**Which pressure gives SrHfP2 (R-3m) the wanted mean nearest-neighbour distance**

The mean nearest-neighbour distance of SrHfP2 (R-3m) was to be brought to 2.724 Å, within 0.001 Å, by choosing the pressure. Each run used PBEsol in the unnamed plane-wave code. Runs were possible only at 0, 0.5, 1, 1.5 and 2 GPa.

The first run, at 0 GPa, gave 2.726 Å. The value so far was too high. Since pressure usually brings the atoms closer together, the next run used 0.5 GPa, which gave 2.721 Å. The search ended without a match. Neighbouring settings 0 GPa and 0.5 GPa bracketed 2.724 Å, yet both missed the tolerance. 0 GPa came nearest with 2.726 Å, and a straight line between the two results crossed the target near 0.20 GPa.